Search for a target ionisation energy among films that contain oxygen

The aim is to find, among 12 films that contain oxygen, a crystal whose ionisation energy equals 7.6 eV to within 0.1 eV. Candidates are evaluated successively by r2SCAN calculations with the unnamed plane-wave code. For each candidate, the mean nearest-neighbour distance has been determined in earlier calculations. These values are collected below.

| candidate | crystal structure | film | mean nearest-neighbour distance (Å) |
|---|---|---|---|
| ScInCdO4(11-20) | R3m | 5.2 Å | 2.0431 |
| AlGaO3(11-20) | R-3 | 9.9 Å | 1.8456 |
| Cs2O(11-20) | R-3m | 6.2 Å | 2.6416 |
| InCu3O2(0001) | R-3m | 6.5 Å | 1.9107 |
| Lu4S5O(100) | C2 | 9.8 Å | 2.3763 |
| HfGeO4(100) | Cmmm | 6.6 Å | 1.8768 |
| ZnO(110) | P4_2/mnm | 17.6 Å | 1.9162 |
| SrZnO2(100) | Pnma | 14.5 Å | 2.0589 |
| SnO2(001) | Pbcn | 5.2 Å | 1.9964 |
| HfO2(001) | P2_1/c | 13.2 Å | 2.0210 |
| SiO2(100) | rutile | 8.4 Å | 1.7265 |
| MgNiO3(0001) | R-3 | 9.0 Å | 1.8773 |

The choice of the next candidate is informed by earlier results for films that contain oxygen, in which the ionisation energy tends to be lower where the mean nearest-neighbour distance is larger.

Calculation of the ionisation energy of HfGeO4(100), the first candidate, gives 8.4 eV.

The result being too high, the search proceeds to SnO2(001), whose mean nearest-neighbour distance of 1.9964 Å is larger. It returns 7.6 eV.

This identifies the crystal sought, and no further candidates need to be examined.